We want to find the strain along [100] under uniaxial stress at which SnPbTeSe (P4/mmm) has a density of 7.239 g/cm³, to within 0.008 g/cm³, using AM05 in VASP 6.6.1. The settings open to us are -1.5, 0, +1.5 and +3 %, and no runs are possible in between.

The search begins at 0 %, where the value is 7.301 g/cm³. Our current value is too high. Physics points the way here: stretching a crystal usually lowers its density. Following that, we moved to +1.5 % and obtained 7.261 g/cm³.

From a straight line through the previous two points, the target should lie at roughly +2.3 %. Running at the nearest setting, +3 %, gives 7.221 g/cm³. We have to stop here without a match. The settings +1.5 % and +3 % sit next to each other, and their results bracket the target of 7.239 g/cm³, but both miss it by more than the tolerance allows. The better one is +3 %, at 7.221 g/cm³, and a straight line between them crosses the target near +2.3 %.